The goal is a band gap of 2.977 eV for SnO2 (rutile), with a tolerance of 0.007 eV, and the setting we vary is the strain along [110] under uniaxial stress. Each run is an HSE06 calculation in the unnamed plane-wave code. We can only run the calculation at a fixed set of settings, namely -0.8, 0, +0.8 and +1.6 %.

We start at 0 % and get 2.927 eV.

The result is too low. To find out which direction helps, we make a second run at −0.8 %, which comes out at 2.975 eV.

Since this is within the tolerance of the target value, there is no need for another run.